At which pressure does the volume per atom of PbO2 (rutile) come to 14.74 Å³, within 0.04 Å³? I answered this with calculations using MACE-MPA-0 in MACE 0.3.16. Only 0, 1.5, 3 and 6 GPa can be used as settings.

A first run at 6 GPa results in 14.11 Å³. The value so far is too low. Since pressure lowers the volume per atom, I moved to 3 GPa, which gave 14.45 Å³. Drawing a straight line through the two most recent results puts the target at roughly 0.4 GPa. The nearest setting I can use is 0 GPa. It gives 14.87 Å³. A linear estimate from the last two points gives about 0.9 GPa, so I chose the nearest available setting, 1.5 GPa. This yields 14.65 Å³. Between the neighbouring settings 0 GPa and 1.5 GPa the result crosses the target of 14.74 Å³, but neither run falls within the tolerance. Of the two, 1.5 GPa is closer, at 14.65 Å³. Interpolating linearly, I estimate that the target would be reached at about 0.9 GPa.